To find which of 14 crystals that contain palladium reaches a basal-plane phonon-limited resistivity at 300 K of 13.78 μΩ cm within 0.50 μΩ cm, the candidates are calculated one by one with r2SCAN in the unnamed plane-wave code.

The table below lists the Fermi velocity of each candidate, taken from earlier calculations.

```
candidate,structure,mean Fermi velocity (×10⁵ m/s)
InAuPd2,P4/mmm,6.42
Au3Pd,I4/mmm,9.88
PdPtGe,I-4m2,10.01
InCuPd2,P4/mmm,6.70
Ti2Pd,I4/mmm,4.45
PdIrO2,R-3m,4.19
NiAuPdSn,P3m1,5.12
In2Pd,P4/mmm,10.32
PdPt3,I4/mmm,3.23
AgPd,WC type,6.89
CdPd,WC type,8.65
AuPdSn2,P-3m1,10.19
Cu2Pd,I4/mmm,9.14
PdSe,NiAs type,5.07
```

Earlier results for crystals that contain palladium show that those with a higher Fermi velocity mostly have a lower basal-plane phonon-limited resistivity at 300 K. This guides the choice among the candidates.

The first candidate is PdIrO2, with a basal-plane phonon-limited resistivity at 300 K of 15.39 μΩ cm. Since the value is too high, a crystal with a higher Fermi velocity is chosen next. This is Ti2Pd, with 4.45 ×10⁵ m/s, and it gives 13.81 μΩ cm. The tolerance is satisfied, which identifies this crystal as the one the search was looking for.